**A target minimum direct gap among films that contain magnesium**

We searched 9 films that contain magnesium for one with a minimum direct gap of 7.2 eV, within 0.1 eV, computing the minimum direct gap of each candidate in turn with r2SCAN in VASP 6.6.1. The table below lists the mean nearest-neighbour distance of each candidate, as known from earlier calculations.

<table>
<tr><th>candidate</th><th>crystal structure</th><th>film</th><th>mean nearest-neighbour distance (Å)</th></tr>
<tr><td>MgF2(001)</td><td>rutile</td><td>6.0 Å</td><td>1.8909</td></tr>
<tr><td>MgZn2CdS4(010)</td><td>Cm</td><td>9.8 Å</td><td>2.3397</td></tr>
<tr><td>MgHf2O5(010)</td><td>Cmcm</td><td>10.3 Å</td><td>1.9708</td></tr>
<tr><td>NaMgSb(100)</td><td>P4/nmm</td><td>11.5 Å</td><td>2.9232</td></tr>
<tr><td>MgPb2Te2Se(110)</td><td>I4mm</td><td>12.6 Å</td><td>2.8636</td></tr>
<tr><td>MgO(001)</td><td>–</td><td>8 Å, Mg at the surface</td><td>2.0889</td></tr>
<tr><td>Ba2MgSO6(110)</td><td>Fm-3m</td><td>11.0 Å</td><td>1.9442</td></tr>
<tr><td>Mg5Te3Se2(100)</td><td>C2/m</td><td>18.3 Å</td><td>2.7379</td></tr>
<tr><td>MgS(001)</td><td>rock salt</td><td>10.4 Å</td><td>2.5501</td></tr>
</table>

In earlier results for films that contain magnesium, the minimum direct gap was mostly smaller where the mean nearest-neighbour distance was larger. The search uses this as a guide. The first candidate is MgO(001), whose minimum direct gap comes out as 4.3 eV. The value is below the target, and the next candidate therefore has a smaller mean nearest-neighbour distance. For MgF2(001), with 1.8909 Å, the result is 7.2 eV. This is within the tolerance, so the crystal sought has been found after two runs.